For CdCN2 (R-3m), we search for the share of Cd replaced by Hg that brings the lattice parameter b to 3.652 Å, allowing a deviation of 0.007 Å. All runs use PET-OMat-S in UPET. Only the following settings are available for runs: 0, 33.3, 66.7 and 100 %.

We begin at 66.7 % and obtain 3.696 Å.

The first value lies above the target. To learn which way to move, we add a run at 0 %, giving 3.605 Å.

If the value changes linearly, the target lies at about 34 %. So we take 33.3 %, the nearest setting, and find 3.651 Å.

We have reached the target of 3.652 Å within the tolerance, which ends the search.